# The biaxial strain in the (001) plane at which ScAs (rock salt) reaches a given density

The question here is what biaxial strain in the (001) plane brings the density of ScAs (rock salt) to 4.72 g/cm³, within 0.02 g/cm³. Runs with PET-OMat-S in UPET are used to find it. Calculations exist at -2, -1, 0, +1 and +2 %. Settings in between were not run.

At 0 %, the first calculation gives 4.81 g/cm³.

We know that stretching a crystal usually lowers its density. With the value so far too high, the next run is placed at +2 %. It gives 4.65 g/cm³.

From a straight line through the last two points, the target lies at about +1.1 %. The run at +1 %, which is closest to that, gives 4.73 g/cm³.

That lies close enough to the target of 4.72 g/cm³, so no further runs are needed.